### Minimum direct gap among crystals of two elements

For 14 crystals of two elements, the minimum direct gap is calculated successively with optB86b-vdW in VASP until one is found with a value of 3.9 eV, within 0.2 eV.

For all candidates, the mean atomic mass is available beforehand and appears in the table that follows.

```
candidate,mean atomic mass (u)
SnS2 (P6_3mc),61
ZnTe (P6_422),96
RbF (rock salt),52
ZnTe (zinc blende),96
MoN2 (P6_3/mmc),41
KBr (CsCl type),60
AlN (rock salt),20
CdTe (zinc blende),120
HfO2 (rutile),70
SiO2 (P6_222),20
Mg3Sb2 (P-3m1),63
CaO (rock salt),28
Na3As (P6_3/mmc),36
Sb2S3 (P-3m1),68
```

The choice of candidates rests on earlier findings for crystals of two elements, according to which their mean atomic masses and minimum direct gaps mostly vary in opposite directions.

The first calculation concerns SnS2 and yields a minimum direct gap of 1.4 eV.

The value lies below the target. The next candidate is therefore AlN, with a lower mean atomic mass of 20 u, and its calculation yields 5.7 eV.

A linear estimate based on the last two calculations gives a mean atomic mass of approximately 37 u. The search continues with Na3As, whose mean atomic mass of 36 u is the nearest available, and obtains 0.2 eV.

Joining the last two results by a straight line indicates a mean atomic mass of roughly 25 u for the target. The nearest remaining candidate is CaO (28 u), which gives 4.0 eV.

Accordingly, this is the crystal sought, and no further candidates need to be examined.